### Screening crystals of space group I4_1/amd that contain boron by elastic constant C13

Among 8 crystals of space group I4_1/amd that contain boron, I look for one with an elastic constant C13 of 234 GPa, allowing 3 GPa either way. Each candidate is calculated separately with PBEsol in the unnamed plane-wave code. From earlier calculations I already know the formation energy of each candidate:

<table>
<tr><th>candidate</th><th>formation energy (eV/atom)</th></tr>
<tr><td>TaBO4</td><td>-2.795</td></tr>
<tr><td>MoB2</td><td>-0.351</td></tr>
<tr><td>MoB</td><td>-0.568</td></tr>
<tr><td>BSbO4</td><td>-1.719</td></tr>
<tr><td>TaB2</td><td>-0.705</td></tr>
<tr><td>WB</td><td>-0.430</td></tr>
<tr><td>TiB</td><td>-0.865</td></tr>
<tr><td>MnB</td><td>-0.541</td></tr>
</table>

For crystals of space group I4_1/amd that contain boron, earlier results suggest that the elastic constant C13 is mostly higher where the formation energy is higher. I let this guide the search. For TaBO4, the first crystal I calculate, the result is 188 GPa. To bring the value up, I go to a crystal with a higher formation energy: BSbO4 (-1.719 eV/atom). It gives 161 GPa. The rule of thumb fails for BSbO4: its result lies further from the target. So the formation energy is only part of the picture, and I keep searching. Since the value is too low, I choose a crystal with a higher formation energy, namely MoB2 at -0.351 eV/atom. Its result is 236 GPa. With this crystal I have found the one with 234 GPa, after three runs in all.